**Finding the pressure that gives KNbCu2Se4 (Ama2) a set minimum direct gap**

At which pressure does the minimum direct gap of KNbCu2Se4 (Ama2) come to 1.40 eV, within 0.01 eV? We find out with PBE in VASP 6.6.1. We restrict the search to the settings we can compute, which are 0, 1, 2 and 4 GPa.

The search starts at 0 GPa, with a result of 1.45 eV. The first run used a setting at one end of the range and gave a value that is too high. Only settings on one side remain. The next run therefore uses 1 GPa, which gives 1.42 eV. Fit a straight line to the last two points. It predicts the target at about 1.7 GPa. At 2 GPa, the nearest setting, we obtain 1.40 eV. This is close enough. We end the search here.